To find the pressure at which the lattice parameter a of CaMn2AsP (P3m1) is 4.06 Å, within 0.01 Å, I ran a series of calculations with r2SCAN+rVV10 in VASP. The settings open to us are 0, 2, 4 and 8 GPa, and no other values can be run.

I started at 0 GPa and got 4.14 Å.
Since the value was too high and pressure usually shortens the lattice parameters, the sensible next step was 4 GPa. It gave 4.06 Å.
Since this lies within the tolerance, the search was complete after two runs.